### Tuning the volume per atom of Ge3N4 (I-43d) by strain along [110] under uniaxial stress

For Ge3N4 (I-43d), the volume per atom should reach 11.655 Å³, give or take 0.010 Å³. The setting varied is the strain along [110] under uniaxial stress, and each run uses MACE-MPA-0 in MACE. Runs are available only at the following settings: -2.4, -1.2, 0, +1.2 and +2.4 %.

The search starts at 0 %, which gives 11.783 Å³. At this point the value is too high. We know that stretching a crystal usually gives it more volume. Following that, the next choice is -2.4 %, and the result is 11.657 Å³. That is within the tolerance of the target, so the search ends after two runs in total.